This memo reports a search among 12 films that contain sodium for one with a surface energy of 0.692 J/m², to within 0.030 J/m². Candidates are calculated one after another with PBEsol using the unnamed code. Earlier calculations give the mean nearest-neighbour distance for every candidate, as listed below.

| candidate | crystal structure | film | mean nearest-neighbour distance (Å) |
|---|---|---|---|
| NaAlO2(11-20) | R-3m | 5.7 Å | 1.93 |
| ThNa2F6(10-10) | P-62m | 20.7 Å | 2.26 |
| NaAuPb(110) | Fmmm | 4.9 Å | 2.85 |
| KNa2Cl3(010) | Immm | 14.8 Å | 2.84 |
| K2Na3Cl5(100) | I4/mmm | 8.4 Å | 2.81 |
| NaScZn4N4(100) | P2/m | 5.8 Å | 2.05 |
| NaMoO2(11-20) | R-3m | 5.6 Å | 2.05 |
| KNa2AsO4(100) | I-42m | 14.3 Å | 1.97 |
| Na3Ag2Cl5(010) | Immm | 8.3 Å | 2.72 |
| NaCdSb(010) | Pnma | 4.7 Å | 2.88 |
| NaMgF3(001) | Pnma | 5.4 Å | 2.00 |
| NaLi2Sc3N3Cl3(010) | Cm | 5.0 Å | 2.07 |

For films that contain sodium, earlier results link a larger mean nearest-neighbour distance to a lower surface energy in most cases. The choice of candidates follows that trend.

A first calculation for ThNa2F6(10-10) returns 0.253 J/m². Since the result falls short, NaAlO2(11-20) is chosen for its smaller mean nearest-neighbour distance of 1.93 Å. Result: 1.373 J/m². The next choice follows a straight line through the last two results, which reaches the target at a mean nearest-neighbour distance near 2.13 Å. Nearest remaining is NaLi2Sc3N3Cl3(010) (2.07 Å), with 1.018 J/m². After three runs, the search ends without a candidate. The guiding rule and the data collected place the required mean nearest-neighbour distance between 2.07 Å and 2.26 Å, and no remaining untried candidate lies there. Closest result: NaLi2Sc3N3Cl3(010), with 1.018 J/m².